Calculations at the r2SCAN+rVV10 level in VASP are used here to find, one by one, which of 13 crystals of three elements has a minimum direct gap of 0.67 eV, within 0.10 eV. Earlier calculations already provide volume per atom for all candidates, summarised in this table.

```
candidate	volume per atom (Å³)
AlGaO3 (Pnma)	9.2
LaLuO3 (P3m1)	14.3
WMo3Te8 (Pmm2)	25.8
Sr2SO (P4/mmm)	22.8
Ge3SnO8 (Cmmm)	10.0
CdSnO2 (P4/nmm)	15.9
Al4Se3S (P3m1)	24.2
Mg2TeS (P-4m2)	27.4
SnPbSe2 (Amm2)	27.5
CdHgI4 (P-4m2)	40.8
LiInO2 (R-3m)	10.8
Ga2CS (R3m)	15.9
La2GeBr2 (R-3m)	33.5
```

For crystals of three elements, earlier results indicate that minimum direct gap mostly falls where volume per atom is larger. The search uses this to pick candidates.

The search begins with SnPbSe2, which gives 0.81 eV. Since the result is above the target, La2GeBr2 is chosen next for its larger volume per atom of 33.5 Å³. Its result is 0.67 eV. The search is complete after two runs, since this crystal meets the target.